The aim is to find the biaxial strain in the (10-10) plane at which the maximum atomic spin moment of Co3Sn2S2 (R-3m) equals 0.44 μB, within a tolerance of 0.01 μB. The calculations use PBE in GPAW. The set of settings at which calculations were possible is limited to 0, +1.5, +3 and +4.5 %.

The search begins at 0 %, where the value obtained is 0.36 μB. A value that is too low at an extreme setting leaves only one direction open. Accordingly, +1.5 % was examined next, and it gave 0.39 μB. On a linear estimate from the last two points, the target should be reached at roughly +4.0 %. At +4.5 %, the nearest setting available, the calculation gives 0.44 μB. The target is thus reached within the tolerance, and the search ends here.